## Biaxial strain in the (100) plane needed for a chosen mean nearest-neighbour distance in RbN3 (P4/mmm)

For RbN3 (P4/mmm), I need the biaxial strain in the (100) plane that brings the mean nearest-neighbour distance to 1.676 Å, within 0.001 Å. The runs use r2SCAN in VASP. My choice is limited to -1.5, 0, +1.5 and +3 %.

At 0 % the result is 1.660 Å.

I need to correct a value that is too low. Given that stretching a crystal usually moves its atoms apart, the setting to try is +3 %. It yields 1.676 Å.

That is within the tolerance, so I stop here.